At what biaxial strain in the (001) plane does the volume per atom of W2MoSi6 (C222) reach 13.35 Å³ within 0.03 Å³? Runs with PBEsol in GPAW 26.7.0 settle this. Calculations are available only at 0, +1, +2 and +3 %, so the answer must be chosen from these settings.

The search begins at +1 % with a value of 13.51 Å³. Because stretching a crystal usually gives it more volume, a value that is too high calls for a move to 0 %. That setting gives 13.33 Å³.

The target of 13.35 Å³ is thereby reached within the tolerance, after two runs in total. Interpolation between the runs puts the exact value of 13.35 Å³ at about +0.11 %.